At what biaxial strain in the (001) plane is the volume per atom of InAg (C2/m) equal to 20.0 Å³, within 0.1 Å³? We answer with r2SCAN runs in VASP. Runs are possible only at -3.6, -2.4, -1.2 and 0 %.

Run 1, at -2.4 %, gives 20.3 Å³. With the value too high and given that stretching a crystal usually gives it more volume, the search moves to -3.6 %. Result: 20.0 Å³. Close enough to 20.0 Å³, within the tolerance. Done.